At which share of N replaced by C does the lattice parameter a of Ti2N (I4_1/amd) reach 5.824 Å, within 0.007 Å? Calculations with PBEsol in Quantum ESPRESSO answer this. We can run the calculation at 0, 25, 50, 75 and 100 % only.

At 100 %, the first run gives 5.958 Å. Run one used an end setting and came out too high. That leaves settings on one side only. Next is 50 %, which gives 5.879 Å. A straight line through the last two runs reaches the target at about 15 %. The nearest available setting is 25 %. It gives 5.843 Å. This moved toward the target, but not far enough. The next run is at 0 %. It gives 5.806 Å. No setting meets the target. The settings 0 % and 25 % are neighbours, and 5.824 Å lies between their results. Neither is close enough. The nearest is 0 %, which gives 5.806 Å. Linear interpolation puts the target at about 12 %.